Among 9 crystals of space group P6_3/mmc, one is sought whose minimum direct gap equals 3.516 eV to within 0.080 eV. Candidates are calculated in turn with LDA, using Quantum ESPRESSO.

Listed below is the mean nearest-neighbour distance of each candidate, as found in earlier calculations.

| candidate | mean nearest-neighbour distance (Å) |
|---|---|
| LiNbO2 | 2.0854 |
| BN | 1.4364 |
| KCuTe | 2.8414 |
| Li3P | 2.4166 |
| Na3P | 2.8192 |
| BaO | 2.5839 |
| AlCuO2 | 1.8471 |
| K3P | 3.1876 |
| InCuO2 | 1.8893 |

Earlier results for crystals of space group P6_3/mmc show that those with a larger mean nearest-neighbour distance mostly have a smaller minimum direct gap. This guides the choice of candidates.

The search begins with K3P. Its minimum direct gap is calculated to be 0.415 eV. As the result falls short of the target, the next candidate should have a smaller mean nearest-neighbour distance. BN, with 1.4364 Å, gives 3.466 eV. This crystal therefore meets the requirement, and the search ends.